For AlB2N3 (Fmm2), we searched for the pressure that brings the lattice parameter c to 4.628 Å, allowing a deviation of 0.001 Å, using LDA as implemented in the unnamed plane-wave code. Runs are available at 0, 1, 2 and 3 GPa and at no other settings.

The first run, at 0 GPa, gives 4.647 Å. The value so far is too high. Since pressure usually shortens the lattice parameters, the next run moved to 1 GPa, which gave 4.641 Å. A straight line through the last two runs reaches the target at about 3.2 GPa. The nearest available setting is 3 GPa, which gives 4.628 Å. The value 4.628 Å at 3 GPa is close enough to 4.628 Å, which completes the search in three runs.